# Finding the pressure at which MoTe4Br (P-1) reaches a wanted lattice parameter c

Using GPAW 26.7.0 with r2SCAN+D3(BJ), we search for the pressure at which the lattice parameter c of MoTe4Br (P-1) equals 7.4613 Å, allowing 0.0200 Å. Runs can be performed at 0, 1, 2 and 4 GPa, but not at any intermediate setting.

At 0 GPa, the first result is 7.9189 Å. Given that pressure usually shortens the lattice parameters, we step from a result that is too high to 1 GPa. There we find 7.7478 Å. A linear estimate from the last two results points to about 2.7 GPa, so we run at 2 GPa and obtain 7.6276 Å. A straight line through the last two runs reaches the target at about 3.4 GPa. The nearest available setting, 4 GPa, gives 7.4564 Å. This is within the tolerance, so the search ends here after four runs.